For BN (P6_3/mmc), we look for the biaxial strain in the (0001) plane at which the band gap comes to 4.079 eV within 0.010 eV. All runs use rev-vdW-DF2 and are done in VASP 6.6.1. Runs can be done at -2.4, -1.2, 0, +1.2 and +2.4 %, but not at any setting in between or beyond.

Our starting point is 0 %, which gives 4.135 eV. That is too high, and one run does not show which way to go, so a second run is made at -1.2 %. It gives 4.194 eV.

A straight line through the last two runs reaches the target at about +1.1 %. The nearest available setting is +1.2 %, which gives 4.077 eV. That meets the target of 4.079 eV. The search is complete after three runs.